### Steering Ge9Sn (Imm2) towards a target lattice parameter a through the pressure

We set out to find which pressure gives Ge9Sn (Imm2) a lattice parameter a of 4.02 Å, within 0.01 Å, by calculating with PET-OMAD-S in UPET. Any answer has to come from a short list, since runs are available at 0, 2, 4 and 6 GPa and nowhere in between.

We begin at 0 GPa, which yields 4.07 Å. At this point the value is too high. It is well established that pressure usually shortens the lattice parameters, so 2 GPa is the sensible next step. It gives 4.02 Å. That is within the tolerance, so the search stops here.